Surface energy as a selection criterion for films with (0001) faces

The task is to find, among 11 films with (0001) faces, one with a surface energy of 1.138 J/m² ± 0.040 J/m². The candidates are calculated one after another with MACE-MPA-0+D3(BJ) in MACE.

Earlier calculations have already determined the mean nearest-neighbour distance of each candidate. These values are listed here.

| candidate | crystal structure | film | mean nearest-neighbour distance (Å) |
|---|---|---|---|
| Na3Sb(0001) | P6_3/mmc | 14.2 Å | 3.0663 |
| AlGaO3(0001) | R-3 | 17.9 Å | 1.8726 |
| Lu2O3(0001) | P-3m1 | 11.4 Å | 2.2092 |
| Mg2Pt3O8(0001) | R-3m | 14.5 Å | 2.0275 |
| Si3N4(0001) | P6_3/m | 5.9 Å | 1.6674 |
| Y2O3(0001) | P-3m1 | 17.3 Å | 2.2815 |
| NaMo3Se3(0001) | P6_3/m | 4.5 Å | 2.6331 |
| Al2O3(0001) | R-3c | 6.5 Å | 1.7829 |
| GaInO3(0001) | R-3 | 18.8 Å | 1.9954 |
| Gd2O3(0001) | P-3m1 | 11.7 Å | 2.3075 |
| ScInO3(0001) | R-3 | 19.2 Å | 2.0806 |

For films with (0001) faces, earlier results suggest that a larger mean nearest-neighbour distance usually comes with a lower surface energy, so the choice follows that trend.

The calculation for Si3N4(0001), the first candidate, gives a surface energy of 2.998 J/m². The result is above the target. The next candidate should have a larger mean nearest-neighbour distance, and Na3Sb(0001) (mean nearest-neighbour distance 3.0663 Å) gives 0.413 J/m². The last two points, taken on a straight line, give about 2.6740 Å as the mean nearest-neighbour distance for the target. The nearest remaining crystal is NaMo3Se3(0001), at 2.6331 Å, and it yields 1.131 J/m². With a result this close to 1.138 J/m², this crystal is the one looked for, and the search is complete.